The aim is to find, among 10 crystals that contain germanium, a crystal whose maximum zone-centre phonon frequency without LO shift is 721.5 cm⁻¹, to within 30.0 cm⁻¹. Candidates are calculated one after the other using PET-OMAD-S in UPET 0.3.1.

Each candidate's mean atomic mass is already available, as listed here.

| candidate | mean atomic mass (u) |
|---|---|
| GePbC2 (P-4m2) | 76.0 |
| V6GeSn (P-6m2) | 62.1 |
| Si3Ge3N8 (Cc) | 29.6 |
| TiTaSiGe (Pmm2) | 82.4 |
| Si3GeSn2 (P3m1) | 65.7 |
| Cu3AuGe4 (P2/m) | 84.8 |
| HfTi3Si2Ge2 (Pmm2) | 65.4 |
| GeC (R-3m) | 42.3 |
| Si3GeSn2 (Cm) | 65.7 |
| CuGePS (R3m) | 49.8 |

Among crystals that contain germanium, a higher mean atomic mass has mostly gone with a lower maximum zone-centre phonon frequency without LO shift in earlier results. That is a useful guide for picking the next candidate.

Starting with Cu3AuGe4, the calculation gives 275.2 cm⁻¹.

The value falls short, so the search turns to CuGePS, whose mean atomic mass is lower at 49.8 u. Its result is 396.9 cm⁻¹.

To bring the value up, a crystal with a lower mean atomic mass is needed. Si3Ge3N8, with a mean atomic mass of 29.6 u, gives 970.6 cm⁻¹.

From a straight line through the last two points, the target corresponds to a mean atomic mass of roughly 38.4 u. Among the remaining crystals, GeC with 42.3 u comes closest. It gives 959.3 cm⁻¹.

After four runs, the search ends without a match. The results so far and the rule that guided the search point to a mean atomic mass between 42.3 u and 49.8 u, but none of the untried candidates falls in that range. The closest result was that of GeC, at 959.3 cm⁻¹.